At what share of Ni replaced by Pd does the mean nearest-neighbour distance of NiSi2 (fluorite) reach 2.50 Å, to within 0.01 Å? We answer this with calculations using r2SCAN in the unnamed plane-wave code. Runs are available only at 0, 25, 50, 75 and 100 %, and no intermediate settings may be used.

Our first run is made at 50 %, and it gives 2.38 Å. We are below the target and do not yet know the direction to move in, so we calculate at 0 % as well and get 2.33 Å. That step made things worse, so the next setting, 100 %, lies on the other side. It gives 2.50 Å. That is close enough to 2.50 Å to meet the tolerance, and the search is therefore finished.